Selecting from point defects in crystals that contain cadmium by change in volume per atom

We have 13 point defects in crystals that contain cadmium and want one with a change in volume per atom of −1.1 %, allowing 0.2 %. Calculations with r2SCAN in the unnamed plane-wave code are made for one candidate at a time.

We start from values of distance to the site's neighbours that were already calculated for every candidate:

```
candidate   crystal structure                      defect  mean distance to neighbours (Å)
Cd4TeS3                  R-3m  Ga-doped, cell of 32 atoms                             2.63
Cd2Si2As3P                 C2   S-doped, cell of 32 atoms                             2.51
CdAs2                  I4_122  Si-doped, cell of 24 atoms                             2.49
CdHg4Te5                I-4m2  Bi-doped, cell of 30 atoms                             3.05
CdHg2Te2Se               P3m1   N-doped, cell of 24 atoms                             2.21
MgCd5Te6                 P3m1  Cu-doped, cell of 36 atoms                             2.60
Cd2SnO4                  Pbam  Ge-doped, cell of 28 atoms                             1.95
MgCdHg3S5                Imm2                    16.7% Ag                             2.52
ZnCdSeS                  P3m1  Cu-doped, cell of 36 atoms                             2.39
Mg4CdTe4Se               R-3m                      25% Sb                             3.11
BeCdGe2As4                I-4  Bi-doped, cell of 40 atoms                             2.82
K2CdSiSe4                 I-4  Bi-doped, cell of 32 atoms                             2.92
InCdSbTe                  R3m  Bi-doped, cell of 28 atoms                             2.88
```

Earlier results for point defects in crystals that contain cadmium show that those with a larger distance to the site's neighbours mostly have a larger change in volume per atom. We use this to guide the choice.

The search opens with Bi-doped K2CdSiSe4. Its change in volume per atom is 2.5 %.

The result is above the target. We therefore try Si-doped CdAs2, with a smaller distance to the site's neighbours of 2.49 Å, and obtain −0.2 %.

Joining the last two results by a straight line, we expect the target at a distance to the site's neighbours near 2.35 Å. The closest remaining candidate is Cu-doped ZnCdSeS (2.39 Å), which gives −1.0 %.

This is the crystal we were looking for, and the search ends here after three runs.